Crystals that contain oxygen with a prescribed band gap

This entry seeks, among 12 crystals that contain oxygen, one with a band gap of 6.35 eV, within 0.20 eV. The band gap is calculated for one candidate at a time with r2SCAN+SOC in the unnamed plane-wave code. Known values of mean atomic mass for all candidates are listed below.

```json
[
  {"candidate": "SiO2 (P4_12_12)", "mean atomic mass (u)": 20.0},
  {"candidate": "MoSnO5 (Pmc2_1)", "mean atomic mass (u)": 42.1},
  {"candidate": "K2InBO4 (F-43m)", "mean atomic mass (u)": 33.5},
  {"candidate": "BaNaTa2O6 (P4/mmm)", "mean atomic mass (u)": 61.8},
  {"candidate": "Sr2Ti2Sb2OF2 (I4/mmm)", "mean atomic mass (u)": 63.2},
  {"candidate": "WSnO5 (Pmc2_1)", "mean atomic mass (u)": 54.6},
  {"candidate": "Ba2HfPbO6 (P4/mmm)", "mean atomic mass (u)": 75.6},
  {"candidate": "TiSnPb2O6 (Fm-3m)", "mean atomic mass (u)": 67.7},
  {"candidate": "In2O3 (R3m)", "mean atomic mass (u)": 55.5},
  {"candidate": "CaCd3O4 (Pm-3m)", "mean atomic mass (u)": 55.2},
  {"candidate": "ZrO2 (I4/m)", "mean atomic mass (u)": 41.1},
  {"candidate": "IrO2 (rutile)", "mean atomic mass (u)": 74.7}
]
```

Earlier results for crystals that contain oxygen show that those with a higher mean atomic mass mostly have a smaller band gap. This guides the choice among the candidates. ZrO2 comes first. Its band gap is 4.36 eV. With the result too low, SiO2 is chosen for its lower mean atomic mass of 20.0 u. It returns 6.34 eV. This crystal matches the target of 6.35 eV and is the one that was looked for. The search ends after two runs.